For BaAlBO3F2 (P-62c), the biaxial strain in the (0001) plane is varied until the minimum direct gap reaches 6.456 eV, within 0.008 eV. Each value comes from PBEsol in VASP 6.6.1. Runs are only possible at the settings -1.5, -1, -0.5 and 0 %.

Starting at 0 %, the result is 6.392 eV. -1 % is tried next and gives 6.478 eV. It was the only direction left, because the first run used an extreme setting and its value was too low.

With the target between -1 % and 0 %, -0.5 % is the next setting. The result is 6.437 eV. Neither -1 % nor -0.5 % gives a result within the tolerance, although the target 6.456 eV lies between them and no setting lies in between. Of the two, -0.5 % is closer, with 6.437 eV. A linear estimate places the target at about -0.73 %.